Among 9 crystals that contain lead, the task is to find one with an effective electron mass of 0.191 mₑ, within 0.020 mₑ. Candidates were run with revTPSS in VASP, one by one. Structures were relaxed with r2SCAN first, and the properties were then calculated on those fixed structures with a different method. For reference, here is the minimum direct gap of every candidate, taken from previous calculations.

| candidate | structure | minimum direct gap (eV) |
|---|---|---|
| ZnSn2PbO6 | R3 | 1.980 |
| Ba2TiPbO6 | P4/mmm | 1.363 |
| CdPbSe2 | R-3m | 0.849 |
| Sr2HfPbO6 | Fm-3m | 2.757 |
| BaScNbPbO6 | R3 | 2.887 |
| SrCaHfPbO6 | F-43m | 2.809 |
| GaPbBO4 | Pnma | 3.384 |
| Cs2SnPbBr6 | Fm-3m | 1.140 |
| BaSn2PbO6 | P4/mmm | 2.116 |

For crystals that contain lead, previous calculations suggest a simple rule: where the minimum direct gap is larger, the effective electron mass is mostly larger. The next candidate is picked accordingly.

Starting with Ba2TiPbO6, the calculated effective electron mass is 0.292 mₑ.

Too high, so we looked for a smaller minimum direct gap. The choice is CdPbSe2, whose minimum direct gap is 0.849 eV, and the result is 0.204 mₑ.

The search is finished: this is the crystal that was sought, found after two runs.